Among 11 crystals of two elements, one with a density of 11.712 g/cm³ (tolerance 0.300 g/cm³) is sought. Each candidate is calculated in turn at the SevenNet-l3i5 level in SevenNet 0.13.0. For all candidates the mean atomic mass is available in advance:

```
candidate           mean atomic mass (u)
GeO2 (I4_1/amd)                     34.9
NaCl (rock salt)                    29.2
CuO (rock salt)                     39.8
Fe3Pt (Cu3Au type)                  90.7
FeO (rock salt)                     35.9
CdSe (wurtzite)                     95.7
MnS (rock salt)                     43.5
Fe3W (Fm-3m)                        87.8
ZrP2 (Pnma)                         51.1
Co2Si (Pnma)                        48.7
Co2Rh (P-3m1)                       73.6
```

For crystals of two elements, earlier results indicate that a higher mean atomic mass mostly goes with a higher density. The next candidate is chosen on this basis.

The search starts with CuO, which gives 6.946 g/cm³. Since the value is below the target, Co2Rh is chosen next for its higher mean atomic mass of 73.6 u. It yields 10.147 g/cm³. From a straight line through the two most recent results, the target lies at a mean atomic mass of about 90.1 u. The next run is therefore Fe3Pt (mean atomic mass 90.7 u), giving 11.516 g/cm³. This is the required crystal. The search is complete after three runs.